Which shear strain between [001] and [110] brings the band gap of Mg4Se3S (Pm-3m) to 1.866 eV, within 0.009 eV? The answer is sought with rev-vdW-DF2 in Quantum ESPRESSO 7.5. Calculations are available only at the following settings: 0, +1.2, +2.4 and +3.6 %.

The first run, at 0 %, gives 1.979 eV. Starting at an extreme setting gave a value above the target. The remaining candidates therefore all lie on one side, and +1.2 % is tried next. The result is 1.921 eV. Drawing a straight line through the last two results puts the target near +2.3 %. At the nearest setting, +2.4 %, the result is 1.862 eV. That falls within the tolerance, which ends the search. It took three runs in total.